Biaxial strain in the (110) plane as a means of fixing the density of NbW (I4_1/amd)

Target: a density of 13.57 g/cm³ ± 0.01 g/cm³ for NbW (I4_1/amd). Parameter varied: biaxial strain in the (110) plane. Method: SevenNet-l3i5, SevenNet. Only the settings -3, -2, -1 and 0 % are available for the calculations.

The first run is made at 0 % and gives 13.47 g/cm³.

At this stage the result is too low, and stretching a crystal usually lowers its density. Setting -2 % is therefore run next. It gives 13.66 g/cm³.

The last two runs, joined by a straight line, place the target at about -1.1 %. At -1 %, the nearest setting available, the result is 13.57 g/cm³.

That lies within the tolerance, and no further runs are needed.